For BN (zinc blende), the pressure that gives a lattice parameter a of 3.5715 Å, within 0.0030 Å, is sought with PET-OMAD-S calculations in UPET. Available settings for runs: 0, 5, 10 and 20 GPa, and none in between.

The first run, at 0 GPa, gives 3.6046 Å. Because pressure usually shortens the lattice parameters, a value that is too high points to 5 GPa. That setting gives 3.5885 Å. A straight line through the last two runs reaches the target at about 10.3 GPa. The nearest available setting, 10 GPa, gives 3.5734 Å. That is close enough to 3.5715 Å, within tolerance, so no further run is made.